### Searching crystals of three elements for a given transverse speed of sound

Target: a transverse speed of sound of 3.34 km/s, within 0.10 km/s. Candidates: 13 crystals of three elements. Each is calculated in turn with PET-OMat-S, using UPET 0.3.1.

The mean atomic mass of each candidate is already known:

| candidate | structure | mean atomic mass (u) |
|---|---|---|
| CdCoF4 | Cmmm | 41.2 |
| HfVO4 | R-3m | 48.9 |
| Co3PtSi4 | R3 | 60.5 |
| K2PtCl6 | Fm-3m | 54.0 |
| Cu2SeS | R-3m | 59.5 |
| In2NiCu | C2/m | 88.0 |
| ZnSnN2 | P-4m2 | 53.0 |
| SnPbTe2 | R-3m | 145.3 |
| HfNb5B4 | P4/m | 68.6 |
| Al6SbP5 | P3m1 | 36.5 |
| InNi2Cu | P-6m2 | 73.9 |
| Co2NiCu | P3m1 | 60.0 |
| ZrCr2N3 | P-3m1 | 39.5 |

The choice uses a trend from earlier results for crystals of three elements: where the mean atomic mass is higher, the transverse speed of sound is mostly lower.

Al6SbP5 is calculated first and gives 3.83 km/s.

The result is above the target. A higher mean atomic mass is needed, so ZnSnN2 (53.0 u) comes next and gives 3.28 km/s.

With 3.28 km/s, ZnSnN2 meets the target. The search took two runs.